Among 12 point defects in crystals that contain aluminium, we seek one with a substitution energy of 0.840 eV within 0.200 eV. The calculations use PBEsol as implemented in VASP, one candidate at a time.

For each candidate, the distance to the site's neighbours is known from previous calculations. These values are shown below.

| candidate | crystal structure | defect | mean distance to neighbours (Å) |
|---|---|---|---|
| ScZnAlO4 | R3m | Ga-doped, cell of 28 atoms | 1.9041 |
| Al4Sb3As | P-43m | Te-doped, cell of 32 atoms | 2.7367 |
| Al2Ni | CdI2 type | Zn-doped, cell of 27 atoms | 2.5200 |
| AlAg | Pm | Si-doped, cell of 32 atoms | 2.8312 |
| Al4B3As6N | Cm | Si-doped, cell of 42 atoms | 2.4051 |
| Sc4AlN5 | I4/m | Cd-doped, cell of 30 atoms | 2.3346 |
| Al10WMo | P312 | Si-doped, cell of 48 atoms | 2.7539 |
| AlRu | P4/mmm | Au-doped, +3% biaxial strain in the (001) plane, cell of 32 atoms | 2.8226 |
| AlIr | CsCl type | Ga-doped, cell of 32 atoms | 2.5983 |
| Al2SiO5 | P-1 | V-doped, cell of 32 atoms | 1.7778 |
| GaAlN2 | P-4m2 | C-doped, cell of 32 atoms | 1.9499 |
| Al7Cu | C2/m | In-doped, cell of 24 atoms | 2.8837 |

Previous results on point defects in crystals that contain aluminium indicate that the substitution energy is mostly lower where the distance to the site's neighbours is larger. The search relies on this trend.

We compute Cd-doped Sc4AlN5 first and obtain 6.381 eV.

The result is too high. We therefore pick a crystal with a larger distance to the site's neighbours: In-doped Al7Cu, at 2.8837 Å. It gives 0.779 eV.

The target, 0.840 eV, is thus met by this crystal. In total the search took two runs.